We searched 13 crystals of two elements for a density of 6.459 g/cm³ within 0.300 g/cm³, running AM05 in VASP on one candidate at a time.

The table gives the mean atomic mass of each candidate, known in advance.

```
candidate,structure,mean atomic mass (u)
TaAl2,P6_222,78.3
AlN,rock salt,20.5
ZrSi2,Fddd,49.1
MoN,WC type,55.0
MgCu,CsCl type,43.9
AlCu,R-3m,45.3
Al2Ru,Fddd,51.7
TiSe2,rutile,68.6
BaTe3,P-42_1m,130.0
SiGe,wurtzite,50.4
FePt,P4/mmm,125.5
NiRu,P4/mmm,79.9
MgTe,zinc blende,76.0
```

For crystals of two elements, a higher mean atomic mass had mostly come with a higher density in earlier results, so the search followed that trend.

First, ZrSi2 was calculated and gave 5.070 g/cm³. The value fell short of the target, so we moved to a higher mean atomic mass and took MoN (55.0 u), which gave 9.266 g/cm³. Since the result was too high, we chose SiGe, with a lower mean atomic mass of 50.4 u. It gave 3.940 g/cm³. The result was below the target, so Al2Ru came next, at a higher mean atomic mass of 51.7 u. It gave 6.274 g/cm³. The target of 6.459 g/cm³ was met by Al2Ru, which gave 6.274 g/cm³.